For GaIn3TeSe3 (Cm), the share of In replaced by Al is varied until the effective hole mass is within 0.010 mₑ of 0.098 mₑ. The runs use PBE+D3(BJ) in SIESTA. No runs can be made at settings other than 0, 33.3, 66.7 and 100 %.

The first run, at 33.3 %, gives 0.211 mₑ.
The value is too high. A single run gives no direction, so a second run follows at 0 %, giving 0.103 mₑ.
With this result the target of 0.098 mₑ is met within the tolerance, after two runs in total.